Among 13 crystals that contain mercury, we look for a density of 7.254 g/cm³, within 0.100 g/cm³, by computing one candidate at a time with SevenNet-0 in SevenNet.

The following table gives the known mean atomic mass of each candidate.

```
candidate       structure  mean atomic mass (u)
Zn5HgTe6               Cm                   108
CuAgHgSnTe4           I-4                   125
Hg4SeS3             P-43m                   122
Be3HgSeS3            P3m1                    50
PrHg2              P6/mmm                   181
Hg5Te3Se2              C2                   154
MgHgTeSe              R3m                   108
MgHgO2             Pmn2_1                    64
Zn3HgSe2S2           P3m1                    77
GaHgSn2O6              R3                    60
Ba3Mg2HgB3O9F3         R3                    43
Zn3HgSe4             P3m1                    89
Hg5Se2S3               Cm                   126
```

Earlier results for crystals that contain mercury show that those with a higher mean atomic mass mostly have a higher density, and this guides the choice of candidates. The first candidate is Be3HgSeS3, whose density comes out at 4.841 g/cm³. The value falls short of the target. We therefore choose Zn5HgTe6, whose mean atomic mass is higher at 108 u, and obtain 5.846 g/cm³. Since the result is too low, the next candidate has a higher mean atomic mass. Hg5Te3Se2 (154 u) gives 7.418 g/cm³. The value exceeds the target. We therefore choose Hg5Se2S3, whose mean atomic mass is lower at 126 u, and obtain 7.313 g/cm³. With this result inside the tolerance, the search identifies this crystal and concludes after four runs.